## Search over thickness of a film with (010) faces for a chosen ionisation energy of Zn2Cd2TeSe3 (Cm)

At which thickness of a film with (010) faces does the ionisation energy of Zn2Cd2TeSe3 (Cm) come to 5.484 eV, within 0.020 eV? Calculations with PBEsol in GPAW answer this. At present, the runs are limited to 4.2, 6.3, 8.4 and 10.5 Å.

A first calculation at 6.3 Å yields 5.628 eV.

The value is above the target. With only one run, the direction is not yet known, so 10.5 Å is tried next and gives 5.490 eV.

With the target of 5.484 eV met within the tolerance, the search ends.